## MgZn3O4 (Cmc2_1): reaching a target mean nearest-neighbour distance by varying the share of Zn replaced by Cd

The mean nearest-neighbour distance of MgZn3O4 (Cmc2_1) depends on the share of Zn replaced by Cd. We look for the share of Zn replaced by Cd that gives 2.03 Å, within 0.01 Å. For this we run PBEsol calculations in SIESTA 5.4.2. The runs are limited to 0, 16.7, 66.7, 83.3 and 100 %.

We start at 83.3 %. The result is 2.05 Å. We are above the target. With one run, the trend is unknown. The next run is at 100 % and gives 2.09 Å.

The last step went the wrong way. So the next run is at 66.7 %, on the other side. It gives 2.03 Å. The result agrees with 2.03 Å within the tolerance. The search ends after three runs.